The goal is a mean nearest-neighbour distance of 2.1304 Å, within 0.0010 Å, for Sc5Al3N8 (Pm). The setting to adjust is the biaxial strain in the (001) plane, and each run uses PBE in VASP. You may choose from -2.4, -1.6, -0.8 and 0 %, and no other settings are possible.

We start at -1.6 % and obtain 2.1230 Å.

So far the result is too low, and it is known that stretching a crystal usually moves its atoms apart. The search therefore continues with -0.8 % and obtains 2.1307 Å.

Since this is within the tolerance, no further runs are needed. In total the search took two runs.